Calculations with MACE-MPA-0 in MACE determine the biaxial strain in the (11-20) plane at which Cu5AuI6 (P3m1) has a mean nearest-neighbour distance of 2.6573 Å, to within 0.0020 Å. Runs are available only at -2, -1, 0, +1 and +2 %.

At 0 % the result is 2.6406 Å. The value is too low. Since stretching a crystal usually moves its atoms apart, the next setting is +2 %, which gives 2.6576 Å. The result lies within tolerance. Total: two runs.